The density of Co6WMo (P-6m2) should come to 11.0 g/cm³, within 0.1 g/cm³. I search over the pressure, with EAM in LAMMPS 22 Jul 2025. The available settings are 0, 5, 10, 15 and 20 GPa, and nothing in between.

First run, at 0 GPa: 10.8 g/cm³. Current result: too low. Because pressure raises the density, the next setting is 10 GPa. It gives 11.4 g/cm³.

From a straight line through the last two runs: about 3.3 GPa. Next run at 5 GPa, the closest I can use. Result: 11.1 g/cm³. This result is within the tolerance, so no further runs are needed.

The table lists every run so far, in the order of execution.

| pressure (GPa) | density (g/cm³) |
|---|---|
| 0 | 10.8 |
| 10 | 11.4 |
| 5 | 11.1 |